Target: a minimum direct gap of 3.34 eV for KTaO3 (cubic perovskite), with a tolerance of 0.01 eV. We vary the pressure and calculate each case with r2SCAN in the unnamed code. Any run has to use one of -2, -1, 0, 1.8, 4.2, 9, 18, 30, 45 and 60 GPa. Settings in between are not available.

The first calculation is at -2 GPa, and it gives 3.24 eV.
The first run used a setting at the end of the range. Its result was too low. Only settings on one side remain. The next run uses -1 GPa. It gives 3.25 eV.
Fit a straight line to the last two results and the target lands at roughly 8.0 GPa. At 9 GPa, the nearest setting, we get 3.35 eV.
That is within the tolerance, so the search stops here.